Goal: find the pressure at which Sr2HfTiO6 (P4/mmm) has a mean nearest-neighbour distance of 2.148 Å, give or take 0.002 Å. Method: MACE-MPA-0 in MACE. Calculations were possible at 0, 3, 6, 9 and 12 GPa, and at no other settings.

Run 1 at 0 GPa comes out at 2.161 Å. Pressure usually brings the atoms closer together. Given that the value is too high, 3 GPa is the sensible next setting, and it gives 2.149 Å. This one is inside the tolerance, and the search ends with two runs.